The question is at which strain along [001] under uniaxial stress the density of Ba2TaRuO6 (Fm-3m) reaches 8.27 g/cm³, within 0.01 g/cm³. I approached it with PBEsol calculations in VASP 6.6.1. No settings other than 0, +1, +2 and +3 % can be used for the runs.

At +3 %, the calculation gives 8.17 g/cm³. Because stretching a crystal usually lowers its density, and the current value is too low, the appropriate next step is +2 %. The run there gives 8.22 g/cm³. A straight line through the last two runs reaches the target at about +1.0 %. The nearest available setting is +1 %, which gave 8.27 g/cm³. This meets the target within the tolerance. The search is complete after three runs.

The table that follows lists each of the runs described above, in the order in which they were carried out.

```
strain (%)  density (g/cm³)
3                      8.17
2                      8.22
1                      8.27
```